Matching a set ionisation energy within films with (100) faces

The target is an ionisation energy of 6.02 eV, with a tolerance of 0.10 eV, among 11 films with (100) faces. Each candidate is calculated in turn with LDA in Quantum ESPRESSO.

Listed below is the mean nearest-neighbour distance of the candidates, as found in earlier calculations.

```json
[
  {"candidate": "AlGa3O6(100)", "crystal structure": "–", "film": "12 Å, Al at the surface", "mean nearest-neighbour distance (Å)": 1.84},
  {"candidate": "Ga3InO6(100)", "crystal structure": "–", "film": "12 Å, In at the surface", "mean nearest-neighbour distance (Å)": 1.86},
  {"candidate": "Zr2Hf3O10(100)", "crystal structure": "–", "film": "9 Å, Zr at the surface", "mean nearest-neighbour distance (Å)": 2.05},
  {"candidate": "Ga2O3(100)", "crystal structure": "–", "film": "12 Å, Ga at the surface", "mean nearest-neighbour distance (Å)": 1.85},
  {"candidate": "ZnHgF4(100)", "crystal structure": "Cmmm", "film": "14.0 Å", "mean nearest-neighbour distance (Å)": 2.04},
  {"candidate": "HfTiO4(100)", "crystal structure": "P-42_1m", "film": "4.7 Å", "mean nearest-neighbour distance (Å)": 1.84},
  {"candidate": "ZnO(100)", "crystal structure": "P4_2/mnm", "film": "11.1 Å", "mean nearest-neighbour distance (Å)": 1.88},
  {"candidate": "MgZn2O3(100)", "crystal structure": "C2/m", "film": "13.4 Å", "mean nearest-neighbour distance (Å)": 2.04},
  {"candidate": "SiGeO4(100)", "crystal structure": "Pmn2_1", "film": "4.1 Å", "mean nearest-neighbour distance (Å)": 1.68},
  {"candidate": "Al2O3(100)", "crystal structure": "C2/m", "film": "11.4 Å", "mean nearest-neighbour distance (Å)": 1.78},
  {"candidate": "Cd2SeS(100)", "crystal structure": "Pmn2_1", "film": "8.3 Å", "mean nearest-neighbour distance (Å)": 2.48}
]
```

Within films with (100) faces, earlier results point to a lower ionisation energy for those with a larger mean nearest-neighbour distance, in most cases. This serves as a guide in the search.

The search begins with HfTiO4(100), which gives 8.11 eV.

Too high. The search turns to Zr2Hf3O10(100), whose mean nearest-neighbour distance of 2.05 Å is larger, and finds 5.30 eV.

Since the value is below the target, a candidate with a smaller mean nearest-neighbour distance is chosen: ZnO(100), at 1.88 Å. Its result is 5.95 eV.

This crystal is the one that was looked for, found after three runs.